Finding the strain along [0001] under uniaxial stress that gives Li3AlH6 (R-3) the wanted volume per atom

Using PBE+D3(BJ) in SIESTA, we looked for the strain along [0001] under uniaxial stress at which the volume per atom of Li3AlH6 (R-3) comes to 8.308 Å³, allowing a deviation of 0.006 Å³. The available runs are restricted to 0, +1, +2 and +3 %, and intermediate settings were not computed.

The search began at 0 %, where the value is 8.271 Å³.

Given that stretching a crystal usually gives it more volume, a value that is too low points toward +2 %, and the run there gave 8.355 Å³.

By a linear estimate from the last two results the target lies near +0.9 %, so the next run was at +1 %, the closest available, giving 8.310 Å³.

This lies within the tolerance around the target of 8.308 Å³, so the search ends after three runs.